The aim was to identify, among 11 crystals that contain gallium, a crystal whose minimum direct gap equals 1.4 eV to within 0.1 eV. Calculations at the HSE06@PBE level were run with GPAW for one candidate at a time. All structures had been relaxed previously, using PBE. The following table lists the candidates together with their known mean atomic mass.

| candidate | mean atomic mass (u) |
|---|---|
| GaAlN2 (P-4m2) | 31 |
| AlGa5As3P3 (Pm) | 58 |
| GaInBP3 (Cm) | 48 |
| Lu2GaInO6 (P-6m2) | 63 |
| Al2GaN3 (P3m1) | 28 |
| Y5GaN6 (P3m1) | 50 |
| Al2GaSbAs2 (I-4m2) | 66 |
| GaAl3N4 (Pm) | 26 |
| YGa2InO6 (R3) | 44 |
| Al2Ga6P7N (Pm) | 44 |
| Ga4In4As3P5 (P1) | 70 |

In earlier results for crystals that contain gallium, candidates with a higher mean atomic mass mostly showed a smaller minimum direct gap. The search is directed accordingly.

For Al2GaN3, calculated first, the result was 4.1 eV.

Since the last result was too high, a candidate with a higher mean atomic mass was taken. For AlGa5As3P3 (58 u), 1.7 eV was obtained.

Drawing a straight line through the previous two results pointed to a mean atomic mass of about 62 u. Among those left, Lu2GaInO6 (63 u) was closest. Its result was 4.0 eV.

Contrary to the rule of thumb, the result for Lu2GaInO6 departed from the target. The mean atomic mass alone is thus insufficient as a guide, and the search was continued. Since the last result was too high, a candidate with a higher mean atomic mass was taken. For Ga4In4As3P5 (70 u), 1.0 eV was obtained.

A linear estimate from the last two results indicated a mean atomic mass of about 69 u. The nearest remaining candidate, Al2GaSbAs2 (66 u), yielded 1.5 eV.

The target of 1.4 eV is thus met within the tolerance, and the search is concluded after five runs.